Problem: find the share of Si replaced by Ge for which the volume per atom of ZrHfCo4Si4 (Cmmm) is 13.668 Å³, within 0.050 Å³. Method: calculations with PBEsol, carried out in VASP. The available settings are 0, 25, 50, 75 and 100 %, and no other values can be run.

A first run is made at 100 %, and it gives 14.088 Å³. Next comes 75 %, which gives 13.824 Å³. It is chosen because the first run, made at the extreme setting, gave a value that was too high, so only settings on the opposite side are left to try. A straight line through the last two runs reaches the target at about 60 %. The nearest available setting is 50 %, which gives 13.559 Å³. The settings 50 % and 75 % are neighbours, and the target of 13.668 Å³ lies between their results, but neither result is within the tolerance. The closer of the two is 50 %, with 13.559 Å³. A straight line between the two results reaches the target at about 60 %.